Among 12 crystals that contain hafnium, we look for a band gap of 1.495 eV. A deviation of up to 0.060 eV is accepted. Candidates are calculated one by one with HSE06, using VASP. The atomic positions and cells were first relaxed with r2SCAN+D3(BJ).

The table below gives the mean atomic mass of all candidates. These values are known beforehand.

```
candidate,structure,mean atomic mass (u)
HfTiS4,P3m1,59.10
Hf4TiSnS12,P-1,70.29
ZrHf3Se8,C2/m,104.87
ZrHf2Se4S2,Cm,92.02
Hf2SnS6,C2/m,74.23
Hf2TiS6,C2/m,66.36
HfTe2,Pa-3,144.56
HfPtS4,P2/m,83.64
HfSeS,C2/m,96.51
Zr2HfSe3S3,P3m1,77.11
HfTe2,CdI2 type,144.56
HfWSe4,Cm,113.04
```

Earlier results for crystals that contain hafnium show that a higher mean atomic mass mostly goes with a smaller band gap. This guides the choice.

First candidate: HfTe2 (CdI2 type). Result: 0.000 eV.

Too low. We move to a lower mean atomic mass and pick Hf2SnS6, whose mean atomic mass is 74.23 u. This gives 1.537 eV.

This crystal meets the target of 1.495 eV. The search ends after two runs.